**Looking through crystals with the rock-salt structure for a suitable minimum direct gap**

There are 12 crystals with the rock-salt structure to choose from, and the one wanted has a minimum direct gap of 8.718 eV, to within 0.200 eV. Its minimum direct gap is found by calculations with PBE0@PBE in GPAW, done for one candidate after another. A separate method, PBEsol, was used to relax the crystal structures before these calculations were made.

Before the search starts, the mean atomic mass of each candidate is known. The values are given below.

```
candidate  mean atomic mass (u)
BaO                        76.7
AlN                        20.5
MgS                        28.2
BaTe                      132.5
RbH                        43.2
BaS                        84.7
BaSe                      108.2
GaN                        41.9
LiCl                       21.2
LiF                        13.0
CsI                       129.9
RbF                        52.2
```

For crystals with the rock-salt structure, previous calculations suggest that a higher mean atomic mass usually goes together with a smaller value of the minimum direct gap. The search made use of this trend. The first calculation is for BaTe and gives 3.286 eV. This is too low, so the next candidate has a lower mean atomic mass: RbH, with 43.2 u. It gives 4.564 eV. The value is too low. The next choice is therefore LiF, which has a lower mean atomic mass of 13.0 u, and its result is 12.323 eV. A straight line through the two latest results points to a mean atomic mass near 27.0 u. The remaining candidate closest to this is MgS (28.2 u). The calculation yields 5.606 eV. The last two results give a straight line. The target lies at a mean atomic mass of about 21.2 u. Of the candidates left, LiCl is closest (21.2 u). It gives 8.663 eV. Since this lies within the tolerance, this crystal is the one being searched for.